# Searching among films that contain arsenic for a target ionisation energy

The task is to find, among 13 films that contain arsenic, a crystal whose ionisation energy is 5.492 eV, within 0.030 eV. Each candidate is calculated in turn with PBEsol as implemented in VASP.

Values of the mean nearest-neighbour distance are already available for all candidates from earlier calculations and are summarized in the following table.

| candidate | crystal structure | film | mean nearest-neighbour distance (Å) |
|---|---|---|---|
| In5SbAs4(11-20) | R3m | 4.4 Å | 2.612 |
| Al4InAs3P2(11-20) | R3m | 4.0 Å | 2.368 |
| Al3Ga2As3P2(010) | Cm | 7.9 Å | 2.370 |
| Al2InAs2P(010) | Cm | 6.1 Å | 2.417 |
| BaSrHgAs2(11-20) | P3m1 | 9.2 Å | 2.836 |
| AlInAsP(010) | Cc | 12.2 Å | 2.425 |
| Al4As3P(10-10) | – | 14 Å, P at the surface | 2.397 |
| GaBSbAs(11-20) | R3m | 3.8 Å | 2.156 |
| Al2Ga2InAs5(100) | I-4m2 | 8.1 Å | 2.460 |
| Cd2AsCl(11-20) | P3m1 | 8.8 Å | 2.554 |
| Ga4InSbAs4(11-20) | R3m | 4.1 Å | 2.446 |
| GaIn4As5(100) | I-4 | 9.5 Å | 2.612 |
| Al5As4P(100) | I-4 | 8.9 Å | 2.427 |

The choice of the next candidate follows a tendency seen in earlier results for films that contain arsenic, where a larger mean nearest-neighbour distance mostly goes with a lower ionisation energy.

Starting with AlInAsP(010), we obtain an ionisation energy of 5.313 eV.

The result lies below the target. Moving to a smaller mean nearest-neighbour distance, we calculate Al4InAs3P2(11-20) (mean nearest-neighbour distance 2.368 Å) and find 5.689 eV.

A straight line through the last two results puts the target at a mean nearest-neighbour distance of about 2.398 Å. Of the crystals left, Al4As3P(10-10) comes nearest, with 2.397 Å, and gives 5.495 eV.

Al4As3P(10-10) meets the target with 5.495 eV, after three runs.